To find the biaxial strain in the (11-20) plane at which the density of InSb (wurtzite) is 5.413 g/cm³, within 0.007 g/cm³, I ran a series of calculations with PBE in VASP. Bear in mind that the calculations can be set up at -1, -0.5, 0, +0.5 and +1 % and at no other settings.

To begin with I tried 0 %, which gave 5.378 g/cm³. The value so far was too low, and since stretching a crystal usually lowers its density, the next setting had to lie on the side that corrects this. I chose -1 %, which gave 5.446 g/cm³.

The last two runs, joined by a straight line, point to about -0.51 %. I ran the nearest setting available, -0.5 %, which came out at 5.411 g/cm³. Since this lies within the tolerance, the search was complete after three runs.